Task: find the biaxial strain in the (001) plane at which GeC7 (P-43m) has a mean nearest-neighbour distance of 1.6537 Å, within 0.0008 Å. The runs use PET-MAD-S 1.6+D3(BJ) in UPET 0.3.1. The available settings are -1, -0.5, 0, +0.5 and +1 %, and no others.

Start at −0.5 %. The result is 1.6423 Å. The current value is too low. Physics tells us that stretching a crystal usually moves its atoms apart. This points to 0 %, which gives 1.6472 Å. The last two runs give a straight line. It reaches the target at about +0.66 %. We run at +0.5 %, the nearest setting, and get 1.6503 Å. A straight line through the last two runs reaches the target at about +1.05 %. The nearest available setting is +1 %. It gives 1.6536 Å. This is within the tolerance of the target value. We stop here after four runs.

The runs are collected in the following table, in the order they were made.

| strain (%) | mean nearest-neighbour distance (Å) |
|---|---|
| −0.5 | 1.6423 |
| 0 | 1.6472 |
| 0.5 | 1.6503 |
| 1 | 1.6536 |